Screening crystals of space group Cm by transverse speed of sound

Among 12 crystals of space group Cm, we look for one whose transverse speed of sound is 3.98 km/s, to within 0.09 km/s. Each candidate is calculated in turn with PBEsol, using the unnamed code. The following table lists the known mean atomic mass of every candidate.

\begin{tabular}{lr}
\hline
candidate & mean atomic mass (u) \\
\hline
In7AsP6 & 76 \\
Al2GaInSbAs3 & 73 \\
Al3Ga5As4P4 & 53 \\
Si7Ge4Sn & 50 \\
ZnCd3HgTe5 & 124 \\
ScAl2In3N6 & 44 \\
AlB2SbAsP & 46 \\
WMoSiGe3 & 88 \\
Sc2AlIn2N5 & 42 \\
Si8Sn3C & 49 \\
Al3In5As4P4 & 67 \\
ZnHgSe2 & 106 \\
\hline
\end{tabular}

For crystals of space group Cm, previous results indicate that the mean atomic mass and the transverse speed of sound tend to move in opposite directions, those with a higher mean atomic mass mostly having a lower transverse speed of sound. We use this to pick candidates.

We begin with Si8Sn3C and obtain 3.68 km/s. The value falls short, so we pick Sc2AlIn2N5, whose mean atomic mass is lower at 42 u. It yields 4.40 km/s. A linear estimate from the last two results places the target near a mean atomic mass of 46 u. The closest candidate left is AlB2SbAsP, with 46 u. It yields 3.99 km/s. The result meets the target of 3.98 km/s within the tolerance, and this crystal is the one sought.